# The pressure required for a chosen lattice parameter c in BN (wurtzite)

In this exercise, the pressure is varied until the lattice parameter c of BN (wurtzite) equals 4.188 Å within 0.001 Å. The values are calculated with MS2 using GPAW 26.7.0. The search is restricted to the settings at which runs can be performed, namely 0, 2, 4 and 8 GPa.

The first run, at 0 GPa, gives 4.196 Å. As the value found so far is too high and pressure usually shortens the lattice parameters, the search continues with 4 GPa. The result at this setting is 4.182 Å. Drawing a straight line through the two most recent points, we expect the target at roughly 2.3 GPa. The closest setting we can use is 2 GPa. It gives 4.189 Å. This lies within the tolerance of the target, and the search ends here after three runs.